### A worked search: matching a target maximum zone-centre phonon frequency without LO shift among crystals of space group R3m that contain germanium

Our question: among 12 crystals of space group R3m that contain germanium, which one has a maximum zone-centre phonon frequency without LO shift of 433.4 cm⁻¹, to within 20.0 cm⁻¹? Each candidate is calculated separately with SevenNet-l3i5 in SevenNet 0.13.0. Earlier calculations give the bulk modulus for every candidate, as shown in the following table.

| candidate | bulk modulus (GPa) |
|---|---|
| SiGePbC | 77 |
| Si3GeSn2C4 | 142 |
| BeGeAs2 | 73 |
| Ge4SeS7 | 45 |
| Ge4Sn5C | 60 |
| Pt2Ru2SiGe | 197 |
| HgGeSnO | 43 |
| CdGeN2 | 127 |
| GePb2C | 42 |
| GeSnTeSe | 34 |
| Si11Ge3 | 86 |
| Ge2SnPb | 48 |

Earlier results tell us something helpful about crystals of space group R3m that contain germanium: those with a higher bulk modulus mostly have a higher maximum zone-centre phonon frequency without LO shift. We let this guide the search.

Our first calculation is for Ge2SnPb, with a result of 205.9 cm⁻¹.

We are below the target, so we go to Si11Ge3, whose bulk modulus of 86 GPa is higher. This gives 442.9 cm⁻¹.

This crystal matches the target closely enough, and the search is complete.